# Tuning the density of NaFeN (P6_3mc) through the biaxial strain in the (10-10) plane

Here is our question. At which biaxial strain in the (10-10) plane does the density of NaFeN (P6_3mc) reach 4.155 g/cm³, within 0.006 g/cm³? We answer it with PBEsol calculations in SIESTA. Only the following settings can be chosen for a run: -1, -0.5, 0, +0.5 and +1 %.

Let us start with 0 %. The result is 4.130 g/cm³. The current value is too low. Here the physics helps, since stretching a crystal usually lowers its density. The next setting is therefore −0.5 %. It gives 4.158 g/cm³. This result is within the tolerance. No more runs are needed.